At which share of Nb replaced by Zn does NbN (WC type) reach a density of states near the Fermi level of 0.44 states/eV per atom, within 0.01 states/eV per atom? I worked this out with PBEsol calculations in Quantum ESPRESSO 7.5. Keep in mind that the calculations can only be done at 0, 5.56, 12.5 and 25 %.

The first run, at 0 %, gave 0.16 states/eV per atom. After the first result came back too low at an end of the range, the search could only go one way. 12.5 % was next in line and returned 0.42 states/eV per atom. That went the right way but not far enough, so I went further, to 25 %. It gave 0.44 states/eV per atom. With that, the target of 0.44 states/eV per atom is met within the tolerance, and the search is done.